For YTiO3 (Pnma) we ask which share of Ti replaced by Ni gives a density of 5.279 g/cm³ within 0.040 g/cm³. The answer comes from a series of PBE calculations carried out in the unnamed plane-wave code. Our choice is restricted to 0, 25, 50, 75 and 100 %, because these are the only settings at which a run can be done.

We begin with 25 %, which gives 5.374 g/cm³.

We are above the target and need a second point to find the direction. At 75 % the result is 5.779 g/cm³.

We went the wrong way, so the next run is at 0 % instead. It gives 5.256 g/cm³.

This is close enough to 5.279 g/cm³, so the search is complete after three runs.

An interpolation between the runs puts exactly 5.279 g/cm³ at roughly 4.9 %.